The search covers 10 crystals of space group P4/nmm. The goal is a basal-plane phonon-limited resistivity at 300 K of 13.4 μΩ cm, within 0.9 μΩ cm. Each candidate is calculated in turn with r2SCAN in the unnamed plane-wave code. The Drude plasma energy of each candidate is known from earlier calculations. The table lists it.

```json
[
  {"candidate": "TiVSi", "Drude plasma energy (eV)": 3.96},
  {"candidate": "ScHfSb", "Drude plasma energy (eV)": 3.41},
  {"candidate": "RhRu", "Drude plasma energy (eV)": 9.08},
  {"candidate": "TaSiAs", "Drude plasma energy (eV)": 2.74},
  {"candidate": "ZrAu", "Drude plasma energy (eV)": 4.49},
  {"candidate": "TiAu", "Drude plasma energy (eV)": 4.08},
  {"candidate": "ScHfSn", "Drude plasma energy (eV)": 2.79},
  {"candidate": "ScTiSi", "Drude plasma energy (eV)": 2.65},
  {"candidate": "TiCuW", "Drude plasma energy (eV)": 4.43},
  {"candidate": "ZrTiSi", "Drude plasma energy (eV)": 3.71}
]
```

For crystals of space group P4/nmm, earlier results link Drude plasma energy and basal-plane phonon-limited resistivity at 300 K. A higher Drude plasma energy usually comes with a lower basal-plane phonon-limited resistivity at 300 K. The next candidate is chosen on this basis. ScTiSi goes first and gives 35.1 μΩ cm. The result is above the target, so a crystal with a higher Drude plasma energy comes next. This is TiCuW, with 4.43 eV. Its result is 11.7 μΩ cm. The result is below the target, so a crystal with a lower Drude plasma energy comes next. This is TiAu, with 4.08 eV. Its result is 12.9 μΩ cm. This crystal meets the target of 13.4 μΩ cm. The search stops here.